This protocol describes a search through 13 crystals of two elements for a band gap of 4.464 eV, within 0.200 eV. The candidates are calculated one by one with VASP at the r2SCANh level. The calculations used structures that had first been relaxed with PBE.

We already know the mean atomic mass of all candidates, as listed here.

| candidate | mean atomic mass (u) |
|---|---|
| SiO2 (P4_2/mnm) | 20.0 |
| WO3 (P6/mmm) | 58.0 |
| GeO2 (P6_322) | 34.9 |
| In2Se3 (Imm2) | 93.3 |
| GeO2 (P4_12_12) | 34.9 |
| TiO2 (C2/m) | 26.6 |
| HgTe (zinc blende) | 164.1 |
| Ta2O5 (Pmmn) | 63.1 |
| InP (wurtzite) | 72.9 |
| Cu2O (Pn-3m) | 47.7 |
| HfO2 (Pca2_1) | 70.2 |
| TiO2 (P4_2/mnm) | 26.6 |
| Si3Ge (P-3m1) | 39.2 |

Earlier results for crystals of two elements show that those with a higher mean atomic mass mostly have a smaller band gap. This guides the choice of the next candidate.

The first candidate is HgTe. Its band gap comes out as 0.289 eV.

We are below the target and go to a lower mean atomic mass: the calculation for In2Se3, with a mean atomic mass of 93.3 u, yields 1.150 eV.

Too low. The next candidate should have a lower mean atomic mass, so we take GeO2 (P6_322), whose mean atomic mass is 34.9 u. Result: 4.457 eV.

The search is complete: this is the crystal we were after, found after three runs.